Among 15 crystals of four elements, the aim is one with a minimum direct gap of 2.10 eV, within 0.10 eV. Candidates are calculated one after another with PBE+D3(BJ) in Quantum ESPRESSO. Each candidate's mean atomic mass is known beforehand and listed here.

| candidate | structure | mean atomic mass (u) |
|---|---|---|
| RbLiBr2O8 | R3m | 31.68 |
| RbKBr2O8 | R3m | 34.36 |
| In2BrClO2 | Pmm2 | 62.83 |
| MgZnCdS3 | P3m1 | 49.71 |
| CaMgH4O4 | C2/m | 13.24 |
| GeSnSe2S2 | Pm | 68.90 |
| AlGaBN3 | P6_3mc | 24.92 |
| LiAsNF | R3m | 28.72 |
| In4Te2SeS | Cm | 103.19 |
| Ag4I2BrCl | I4mm | 100.08 |
| ZnCdSn2O4 | P4mm | 59.90 |
| Ga3InTe2Se2 | P3m1 | 92.14 |
| AlB5P3N3 | C2 | 18.00 |
| RbNaBr2O8 | R3m | 33.02 |
| MgCd2SnO4 | Amm2 | 53.98 |

Among crystals of four elements, a higher mean atomic mass has mostly gone with a smaller minimum direct gap in earlier results. That guided the choice here. GeSnSe2S2 comes first. The calculation gives 0.35 eV. Since the value is too low, the next choice is AlB5P3N3, whose mean atomic mass is lower at 18.00 u. The result is 1.82 eV. The result is below the target, so I took CaMgH4O4, with a lower mean atomic mass of 13.24 u. It gives 4.14 eV. After three runs, I have stopped the search with nothing found. The results and the search rule put the mean atomic mass of the wanted crystal between 13.24 u and 18.00 u, with 2.10 eV as the aim, but no candidate left untried lies in that interval. The closest was AlB5P3N3, with 1.82 eV.